**Finding the biaxial strain in the (0001) plane that gives MoSeS (P-6m2) the minimum direct gap I want**

The question is at which biaxial strain in the (0001) plane the minimum direct gap of MoSeS (P-6m2) reaches 0.983 eV, within 0.020 eV, and PBE+D3(BJ) calculations in VASP 6.6.1 are used to find it. The choice is restricted to -2.4, -1.6, -0.8 and 0 %, since those are the only settings at which runs can be made.

At 0 %, the first result is 0.884 eV.

The first run used the setting at the very end of the range, and its result was too low, so the search continued with the settings on the only side left, beginning with -1.6 %. It gave 1.092 eV.

A straight line through the last two runs reaches the target at about -0.76 %. The nearest available setting is -0.8 %, which gives 0.985 eV.

That meets the target within the tolerance, so we can stop here.